The task for MgCdTe2 (P3m1) is to find the biaxial strain in the (0001) plane that brings its strain normal to the plane to −1.43 %, within 0.10 %, using PBE+D3(BJ) calculations in GPAW. Runs can be done at -1.6, -0.8, +0.8 and +1.6 % only.

First run at −1.6 %: 1.38 %. Current result is too high, and a crystal that is stretched in a plane usually gets thinner across it. That points to −0.8 %, which comes out at 0.69 %. A straight line through the last two runs reaches the target near +1.66 %. The nearest available setting is +1.6 %, which gives −1.36 %. This meets the tolerance. Search finished.

All runs described above are listed below in the order they were made.

| strain (%) | normal strain (%) |
|---|---|
| −1.6 | 1.38 |
| −0.8 | 0.69 |
| 1.6 | −1.36 |